## The pressure that gives TaNbO4 (Cmmm) a chosen lattice parameter c

At which pressure does the lattice parameter c of TaNbO4 (Cmmm) reach 2.8816 Å? A deviation of 0.0020 Å is allowed. The runs use PBE in VASP 6.6.1. The settings at which a calculation may be performed are restricted to 0, 3, 6 and 9 GPa.

The first run is at 0 GPa. It gives 2.9242 Å. So far the result was too high. It is known that pressure usually shortens the lattice parameters. That pointed to 6 GPa as the next setting. The run gave 2.8946 Å.

A linear estimate from the last two runs points to about 8.6 GPa. The run at 9 GPa is the nearest possible. Its value is 2.8815 Å. The search ends at 9 GPa. The value there is 2.8815 Å, which meets the target.